The goal is to find the strain along [100] under uniaxial stress that gives YSc2In2N5 (Imm2) a minimum direct gap of 0.895 eV, within 0.005 eV. Calculations with LDA in CP2K 2026.2 are used for this. The atomic positions and cells were relaxed with PBE beforehand. Results can be computed for -1, -0.5, 0, +0.5 and +1 %, but not for any other setting.

I started at 0 %. This gives 0.868 eV. So far the value is too low. A single run cannot show the direction. The next run is at -0.5 %. It gives 0.842 eV. Following a straight line through the last two points, the target lies near +0.52 %. The next run is therefore at +0.5 %. It gives 0.892 eV. This value is close enough to 0.895 eV. No further runs are needed.